Goal: a strain normal to the plane of 0.147 % for SiO2 (P3_221), within 0.030 %, by varying the biaxial strain in the (0001) plane. All runs use PET-MAD-S 1.6 in UPET. Calculations can be run at -1, -0.5, +0.5 and +1 % and at no other settings.

Run 1 at -1 %: 0.288 %. It is known that a crystal that is stretched in a plane usually gets thinner across it. As the value so far is too high, +0.5 % is chosen next and yields -0.171 %.

From a straight line through the last two results, the target lies near -0.54 %. At -0.5 %, the closest available setting, the result is 0.149 %. This meets the target 0.147 % within the tolerance. The search ends here, after three runs.